# Locating a desired mean nearest-neighbour distance among crystals of 5 elements

To find a crystal with a mean nearest-neighbour distance of 2.537 Å (tolerance 0.030 Å) among 12 crystals of 5 elements, we calculated candidates individually with PBEsol in VASP 6.6.1.

For every candidate, the mean atomic mass is available beforehand, as listed below.

| candidate | structure | mean atomic mass (u) |
|---|---|---|
| BaCaTiNbO6 | Pmmm | 41.42 |
| Ag2HgSnSe3S | Cm | 100.50 |
| Sr4Sc2TaNbO12 | I4/mmm | 45.31 |
| V4AlGaBi2O16 | P1 | 40.60 |
| BaLi2MgAs2O8 | P-3 | 32.38 |
| AlGa2In2As2P3 | Cm | 63.88 |
| Hf2TiSnC2O2 | Pm | 72.45 |
| KLaTiSnO6 | F-43m | 44.06 |
| ZnAlGaSiAs4 | I-4 | 61.23 |
| ZrHfCo4Si3Ge | Amm2 | 66.23 |
| ZrSiGeSnO8 | P-1 | 36.55 |
| Zn3HgTe2SeS | P3m1 | 95.37 |

For crystals of 5 elements, earlier results indicate that the mean nearest-neighbour distance is mostly larger where the mean atomic mass is higher. This served as a guide in the search.

The first candidate, KLaTiSnO6, gives a mean nearest-neighbour distance of 2.120 Å. Next, Hf2TiSnC2O2 was chosen for its higher mean atomic mass of 72.45 u, since the previous value was too low. It yields 2.098 Å. For Hf2TiSnC2O2, the value departs from the target despite the rule of thumb, showing that the mean atomic mass is not all that matters. We proceeded with the search. Being too low, the value calls for a higher mean atomic mass. For Ag2HgSnSe3S, with 100.50 u, the result is 2.519 Å. The search among crystals stopped here, with the sought crystal identified after three runs.